## Determination of the pressure at which WMoO6 (P4/mmm) attains a specified lattice parameter c

This record addresses the following question: at which pressure does the lattice parameter c of WMoO6 (P4/mmm) reach 7.556 Å, within 0.006 Å? The answer is determined by calculations with PBEsol in VASP. Calculations are available only at the following settings: 0, 4, 8 and 12 GPa.

The search begins at 0 GPa, where the result is 7.598 Å.

As pressure usually shortens the lattice parameters, and the value obtained so far was too high, the search continued with 4 GPa. The result was 7.557 Å. This is within the tolerance, and the search ends here.